# A screen of crystals of space group Pmn2_1 that contain arsenic by bulk modulus

The search covers 8 crystals of space group Pmn2_1 that contain arsenic, looking for a bulk modulus of 116.2 GPa with a tolerance of 2.0 GPa. Each candidate is calculated separately with PET-OMAD-S in UPET. Values of the formation energy, known from earlier calculations, are given for each candidate in the table below.

| candidate | formation energy (eV/atom) |
|---|---|
| Ti2AlPt2As | -0.8084 |
| InPd2As | -0.4626 |
| In2AsP | -0.1982 |
| WBiAs | 0.4043 |
| Al2AsP | -0.4971 |
| CuAgAs2S2 | -0.1105 |
| Al3AsP2 | -0.5197 |
| Ga2AsP | -0.3466 |

Among crystals of space group Pmn2_1 that contain arsenic, a higher formation energy mostly goes with a lower bulk modulus, according to earlier results. The search uses this trend to pick the next candidate.

The first candidate is CuAgAs2S2, with a bulk modulus of 65.1 GPa.

This is too low, so a crystal with a lower formation energy is next: Al2AsP, with -0.4971 eV/atom. It gives 75.3 GPa.

Since the result falls short of the target, the next choice is Ti2AlPt2As, whose formation energy of -0.8084 eV/atom is lower. It yields 166.4 GPa.

From a linear estimate, the target should correspond to a formation energy of about -0.6369 eV/atom. Next is Al3AsP2, whose formation energy of -0.5197 eV/atom is nearest to that, giving 77.7 GPa.

After four runs, the search stops short of its aim. The accumulated results and the guiding rule place the formation energy of the wanted crystal between -0.8084 eV/atom and -0.5197 eV/atom. None of the remaining candidates lies in that interval, and the nearest value obtained was 77.7 GPa, for Al3AsP2.